I looked for the biaxial strain in the (0001) plane at which Hg2SeS (P3m1) has a mean nearest-neighbour distance of 2.562 Å, allowing 0.002 Å either way, and used Stillinger-Weber in LAMMPS for every run. Runs can be done at -2.4, -1.2, 0, +1.2 and +2.4 % and at no other setting.

I started at +1.2 %, which gave 2.569 Å. The current value is too high. Stretching a crystal usually moves its atoms apart, so I chose -1.2 % as the next setting. It gave 2.554 Å.

Following a straight line through the last two runs leads to about +0.1 %. The nearest available setting, 0 %, gave 2.561 Å. Since this lies within the tolerance, no further runs were needed. The search took three runs in total.